The aim here is to find the pressure for which K2GaBO4 (F-43m) has a minimum direct gap of 4.32 eV, within 0.02 eV, using r2SCAN calculations in VASP. Runs are limited to 0, 2.5, 5 and 7.5 GPa, and no intermediate settings are available.

At 0 GPa, the starting point, the result is 4.18 eV. At the extreme setting used first, the value was too low. Settings on one side are therefore the only ones left, and 5 GPa was tried next. It gave 4.43 eV. Drawing a straight line through the two most recent points gives about 2.8 GPa for the target. The closest setting we can use is 2.5 GPa, and it yields 4.31 eV. At 2.5 GPa we obtain 4.31 eV, which meets the target. In total, three runs were needed.